# Share of Cs replaced by K as a control on the lattice parameter a of CsF (rock salt)

The task was to find the share of Cs replaced by K that brought the lattice parameter a of CsF (rock salt) to 5.57 Å, within 0.03 Å. Calculations were done with r2SCAN in VASP. The available runs covered 0, 12.5, 50, 75 and 100 % and no other settings.

The first run, at 0 %, gave 6.01 Å. With the first run at one end of the range and its value too high, the remaining settings all lay on one side. We ran 50 % next and obtained 5.75 Å.

A straight line through the last two runs reached the target at about 85 %. The nearest available setting was 75 %, which gave 5.56 Å. It was within the tolerance, so the search stopped there.